Among 12 films with (110) faces, we seek an ionisation energy of 4.902 eV, within 0.070 eV. Each trial is one PBE calculation in PySCF 2.15.1. Before these calculations, the crystal structures were relaxed with LDA. From earlier calculations, the candidates have the following values of band gap.

```
candidate       crystal structure                     film  band gap (eV)
CsTl2Cl3(110)                   –   8 Å, Tl at the surface           2.31
CsRb2Cl3(110)                   –   8 Å, Rb at the surface           4.31
InSb(110)                       –  11 Å, Sb at the surface           0.58
CsAg2Cl3(110)                   –   8 Å, Ag at the surface           0.58
In5Bi2Sb3(110)                  –  11 Å, Bi at the surface           0.52
SnS2(110)                   I-42d                    5.7 Å           1.81
PbSe(110)               rock salt                    4.4 Å           1.48
In5Sb3As2(110)                  –  11 Å, As at the surface           0.54
InAs(110)             zinc blende                    4.3 Å           1.54
In5Sb3P2(110)                   –   11 Å, P at the surface           0.39
CsCl(110)                       –   8 Å, Cs at the surface           4.55
AgInTe2(110)                I-42d                    9.0 Å           1.13
```

Use the trend found earlier for films with (110) faces: a larger band gap mostly means a higher ionisation energy. Candidate 1 is CsTl2Cl3(110), which gives 6.073 eV. To bring the value down, we choose a smaller band gap. In5Sb3P2(110) has 0.39 eV and gives 4.710 eV. This is too low, so a crystal with a larger band gap comes next: InSb(110), with a band gap of 0.58 eV. It gives 4.441 eV. The value for InSb(110) is further off than before, against the rule of thumb. Band gap is not all that matters, and the search continues. To bring the value up, we choose a larger band gap. PbSe(110) has 1.48 eV and gives 4.655 eV. The result is below the target, so we move to a larger band gap and take SnS2(110), at 1.81 eV. Result: 5.789 eV. A straight line through the last two results puts the target at a band gap of about 1.55 eV. Of the crystals left, InAs(110) comes nearest (1.54 eV), and it gives 4.942 eV. The search ends here: this crystal is the one sought, after six runs.